**Locating the biaxial strain in the (001) plane at which Co7Ni (Pmm2) attains a target density**

The target is a density of 9.10 g/cm³ ± 0.02 g/cm³ for Co7Ni (Pmm2). The biaxial strain in the (001) plane is varied and each setting is evaluated with PET-OMat-S in UPET 0.3.1. Calculations are available only at the following settings: -1.5, -0.75, 0, +0.75 and +1.5 %.

The search starts at 0 %, giving 9.06 g/cm³.

The result so far is too low. Given that stretching a crystal usually lowers its density, -1.5 % is chosen next and yields 9.28 g/cm³.

The results at -1.5 % and 0 % bracket the target. A run at -0.75 %, between them, yields 9.16 g/cm³.

The target of 9.10 g/cm³ falls between the results of the adjacent settings -0.75 % and 0 %, and neither result lies within the tolerance, so no setting qualifies. The best available is 0 %, giving 9.06 g/cm³. Interpolating linearly gives an estimate of about -0.30 %.